Among 8 crystals that contain cadmium, the aim is to find one whose effective electron mass equals 0.449 mₑ to within 0.020 mₑ. Candidates are calculated one after another with r2SCAN in VASP. Structural relaxation preceded these calculations and was performed with PBEsol.

The following table reports the band gap of each candidate from earlier calculations.

```
candidate	structure	band gap (eV)
Al2CdSe4	I-4	2.7
MgCd2HgTe4	I-4	1.2
CdF2	rutile	3.5
Cd2HgSeS2	P3m1	0.4
Cd2HgTe2Se	P3m1	0.3
CaCdF4	Cmmm	5.2
Mg3Cd3SeS5	P3m1	2.2
CaMg2CdS4	Cm	3.1
```

Earlier results for crystals that contain cadmium show that those with a larger band gap mostly have a larger effective electron mass. This guides the choice of candidates.

The search starts with Mg3Cd3SeS5, whose effective electron mass comes out as 0.218 mₑ. Too low a value calls for a larger band gap, so CdF2 (3.5 eV) follows. It gives 0.446 mₑ. This crystal matches the target 0.449 mₑ, so the search stops here after two runs.